At what biaxial strain in the (100) plane does the in-plane stress of GaAlN2 (Pm) come to -4.371 GPa, within 0.800 GPa? To answer this, we carried out PET-OMat-S+D3(BJ) calculations with UPET 0.3.1. The setting can take only the values -1.5, -0.75, +0.75 and +1.5 %, and no other values were available for the calculations.

The first run, at +0.75 %, gives 3.935 GPa. At this point the value is too high. It is known that more stretching needs more tensile stress. Following this, we chose -0.75 %, which gives -4.530 GPa.

This is within the tolerance, so the search is complete. If one interpolates between the runs, -4.371 GPa is reached exactly at roughly -0.722 %.